Selection of a crystal of prescribed minimum direct gap from crystals that contain gallium

Sequential LDA calculations in GPAW are used to identify, among 15 crystals that contain gallium, a crystal with a minimum direct gap of 2.6 eV within 0.1 eV. The calculations used structures relaxed at the r2SCAN level. Known values of mean atomic mass for all candidates are as follows.

<table>
<tr><th>candidate</th><th>structure</th><th>mean atomic mass (u)</th></tr>
<tr><td>AlGa2AsP2</td><td>P3m1</td><td>50.5</td></tr>
<tr><td>AlGaInP3</td><td>Imm2</td><td>50.7</td></tr>
<tr><td>Ga4Cl7</td><td>R-3m</td><td>47.9</td></tr>
<tr><td>AlGaInP3</td><td>P6_3mc</td><td>50.7</td></tr>
<tr><td>Al3Ga2InAs6</td><td>Pm</td><td>65.4</td></tr>
<tr><td>Al4GaB3As8</td><td>Cm</td><td>50.6</td></tr>
<tr><td>GaPO4</td><td>Pnma</td><td>27.4</td></tr>
<tr><td>Ga2Te5</td><td>I4/m</td><td>111.1</td></tr>
<tr><td>GaInH6N2F6</td><td>Cm</td><td>20.8</td></tr>
<tr><td>Ga2CdSe4</td><td>I-4</td><td>81.1</td></tr>
<tr><td>AlGaIn3As3P2</td><td>Cm</td><td>72.8</td></tr>
<tr><td>Ga2PbTe4</td><td>Cccm</td><td>122.4</td></tr>
<tr><td>GaTlSe2</td><td>I4/mcm</td><td>108.0</td></tr>
<tr><td>AlGa2AsN2</td><td>C222_1</td><td>44.9</td></tr>
<tr><td>ZnGa2O4</td><td>spinel</td><td>38.4</td></tr>
</table>

Among crystals that contain gallium, previous calculations indicate that those with a higher mean atomic mass mostly have a smaller minimum direct gap, which is used to select the next candidate.

For AlGaInP3 (Imm2), the first candidate, the calculated minimum direct gap is 1.3 eV. The value falls short of the target. GaInH6N2F6, whose mean atomic mass is lower at 20.8 u, is calculated next. It gives 4.8 eV. A straight line through the last two results places the target at a mean atomic mass of about 39.6 u. The closest remaining candidate is ZnGa2O4 (38.4 u), which gives 2.7 eV. As this result lies within tolerance of the target value, this crystal is the one sought.